Which of the crystals of space group R3 that contain oxygen has the wanted band gap?

The task is to find which of 10 crystals of space group R3 that contain oxygen has a band gap of 3.913 eV, within 0.200 eV. For this, the band gap of one candidate after another is calculated with AM05, using VASP. The structures were not relaxed in these calculations. They had already been relaxed with PBEsol. The mean atomic mass of each candidate is already known and is listed in the following table.

| candidate | mean atomic mass (u) |
|---|---|
| Pt3TeO6 | 80.9 |
| AlGa2InO6 | 37.7 |
| LiZr2BiO6 | 49.4 |
| HfZn2SnO6 | 52.4 |
| MnAlBi2O6 | 59.6 |
| Zn2GeSnO6 | 41.8 |
| LaAl2GaO6 | 35.9 |
| HfZnCdSnO6 | 57.1 |
| LiHf2BiO6 | 66.9 |
| LaScAlGaO6 | 37.7 |

For crystals of space group R3 that contain oxygen, the mean atomic mass and the band gap have mostly moved in opposite directions in earlier results: a higher mean atomic mass went with a smaller band gap. The next candidate is chosen on this basis. First, HfZnCdSnO6 is calculated, and a value of 2.272 eV is found. The result lies below the target. For this reason AlGa2InO6 is taken next, as its mean atomic mass is lower (37.7 u). A value of 2.728 eV is obtained. This result is too low, so a crystal with a lower mean atomic mass is chosen next: LaAl2GaO6, whose mean atomic mass is 35.9 u. It gives 4.000 eV. Since the result is close enough to the target, 3.913 eV, this crystal is taken as the answer.